# Which of the crystals of space group C2 has the wanted formation energy?

Among 12 crystals of space group C2, the one with a formation energy of -2.5620 eV/atom is to be found, to within 0.1000 eV/atom. The candidates are calculated one at a time in VASP with PBEsol.

Earlier calculations have provided the mean nearest-neighbour distance of all candidates. They are collected in the following table.

\begin{tabular}{lr}
\hline
candidate & mean nearest-neighbour distance (Å) \\
\hline
AlGaCu2Te2Se2 & 2.45 \\
LaYNb2O8 & 1.96 \\
Lu3YMg2 & 3.31 \\
Al3BiO6 & 1.78 \\
ZrTaSi2Ge2 & 2.63 \\
Al3Mo3SiGe2 & 2.59 \\
V2Pb3O8 & 1.88 \\
Ga2In3As5 & 2.51 \\
Fe5Ni3 & 2.42 \\
GeSn3S8 & 2.33 \\
Al2BBiO6 & 1.64 \\
GeSnO4 & 1.82 \\
\hline
\end{tabular}

The choice of candidates can be guided by earlier results for crystals of space group C2. In those, the formation energy was mostly higher when the mean nearest-neighbour distance was larger.

The search is started with ZrTaSi2Ge2. Its formation energy comes out as -0.5201 eV/atom.

A smaller mean nearest-neighbour distance should bring the value down, so Al3BiO6 is chosen, with 1.78 Å. Its result is -2.5171 eV/atom.

With this crystal the target is reached, so no further candidates need to be calculated.